# MgO (rock salt): adjusting biaxial strain in the (001) plane to reach a given minimum direct gap

The aim is to find the biaxial strain in the (001) plane at which MgO (rock salt) has a minimum direct gap of 7.586 eV to within 0.030 eV, using G0W0@PBEsol in VASP. Before the calculations, the structures were relaxed using r2SCAN. The settings open to us are limited to -1.6, -0.8, 0, +0.8 and +1.6 %.

Starting at 0 %, we obtain 7.366 eV. The value lies below the target, so a second point at +0.8 % was calculated to fix the direction. It gives 7.215 eV. The last two points, joined by a straight line, meet the target at about -1.17 %. We used -0.8 %, the nearest setting, which gives 7.479 eV. Drawing a straight line through the last two results suggests about -1.45 %. The nearest setting we can use is -1.6 %, giving 7.588 eV. That meets the tolerance, and the search finishes after four runs.